Locating the biaxial strain in its plane at which VGe2As (single layer) reaches a set film height

Using VASP with PBEsol, we vary the biaxial strain in its plane for VGe2As (single layer) until its film height comes to 4.10 Å, within 0.01 Å. Only the settings -1, -0.5, 0, +0.5 and +1 % can be computed, and the search is restricted to them.

We start at 0 % and obtain 4.12 Å. Too high, but a single run does not tell us the direction. At −0.5 % the result is 4.15 Å. The straight line through the last two results meets the target at roughly +0.33 %. Running at the nearest setting, +0.5 %, gives 4.10 Å. This is within the tolerance, so the search stops here.